Among 12 films with (111) faces, I'm looking for one whose density of states near the Fermi level comes to 0.327 states/eV per atom, within 0.040 states/eV per atom. Method: LDA in Quantum ESPRESSO, one candidate per run. Here is the mean nearest-neighbour distance for each candidate, taken from earlier calculations.

| candidate | crystal structure | film | mean nearest-neighbour distance (Å) |
|---|---|---|---|
| Al(111) | fcc | 11.6 Å | 2.817 |
| ZnPt3(111) | Cu3Au type | 4.5 Å | 2.672 |
| Au3Pt2(111) | – | 12 Å, Pt at the surface | 2.799 |
| In(111) | fcc | 10.7 Å | 3.185 |
| RhRu2(111) | – | 13 Å, Rh at the surface | 2.613 |
| Nb(111) | bcc | 7.5 Å | 2.652 |
| Al2Ru(111) | antifluorite | 13.3 Å | 2.449 |
| Au(111) | fcc | 9.3 Å | 2.854 |
| Ni(111) | fcc | 4.0 Å | 2.380 |
| PdRu2(111) | – | 13 Å, Pd at the surface | 2.594 |
| Ru(111) | – | 13 Å, Ru at the surface | 2.600 |
| Cu2Au3(111) | – | 12 Å, Cu at the surface | 2.631 |

Earlier results for films with (111) faces show that those with a larger mean nearest-neighbour distance mostly have a lower density of states near the Fermi level. That guides which candidate to try.

1. First candidate: Nb(111). Its density of states near the Fermi level comes out at 1.069 states/eV per atom.
2. That's too high, so next is a crystal with a larger mean nearest-neighbour distance: Al(111), at 2.817 Å. It gives 0.422 states/eV per atom.
3. A straight line through the last two results puts the target at a mean nearest-neighbour distance of about 2.841 Å. Among the remaining candidates, Au(111) comes nearest, at 2.854 Å. It gives 0.301 states/eV per atom.

That is the one. Finished after three runs.